Using GPAW with PBEsol, the work function is calculated for candidates from 9 films with (0001) faces that contain nickel, one at a time, until one reaches 5.079 eV within 0.020 eV.

The mean nearest-neighbour distance of each candidate is known from earlier calculations and is listed below.

```
candidate	crystal structure	film	mean nearest-neighbour distance (Å)
In3Ni2(0001)	–	10 Å, In at the surface	2.62
Co3Ni2(0001)	–	10 Å, Ni at the surface	2.43
Ni3S2(0001)	R32	4.7 Å	2.17
GaIn2Ni2(0001)	–	10 Å, Ga at the surface	2.52
CoNi2(0001)	P-3m1	6.0 Å	2.42
NiSi2(0001)	CdI2 type	5.3 Å	2.43
In2Ni2Au(0001)	–	10 Å, Au at the surface	2.53
CoNi(0001)	–	8 Å, Ni at the surface	2.42
Ni3Sn(0001)	P6_3/mmc	6.3 Å	2.53
```

For films with (0001) faces that contain nickel, previous results indicate that the work function is mostly smaller where the mean nearest-neighbour distance is larger, and the search makes use of this.

1. Starting with In2Ni2Au(0001) gives a work function of 4.721 eV.
2. This is too low, so a crystal with a smaller mean nearest-neighbour distance comes next: CoNi(0001), whose mean nearest-neighbour distance is 2.42 Å. It gives 5.085 eV.

That matches the target of 5.079 eV to within tolerance, so this crystal is the one sought, found after two runs.